Here the aim is to adjust the biaxial strain in the (001) plane until the density of PbZrO3 (P4mm) comes within 0.006 g/cm³ of 7.537 g/cm³. Each run is a calculation with MACE-MPA-0 in MACE 0.3.16. The available settings are limited to -0.75, 0, +0.75 and +1.5 %, and the answer must be sought among these.

To begin with, we try 0 %, and the result is 7.573 g/cm³.

The value so far is too high. We know that stretching a crystal usually lowers its density, so the next setting to try is +1.5 %. It gives 7.487 g/cm³.

A linear estimate from the last two runs places the target near +0.63 %. The closest setting we can use is +0.75 %, and there the result is 7.534 g/cm³.

This is within the tolerance of the target, so the search ends here after three runs.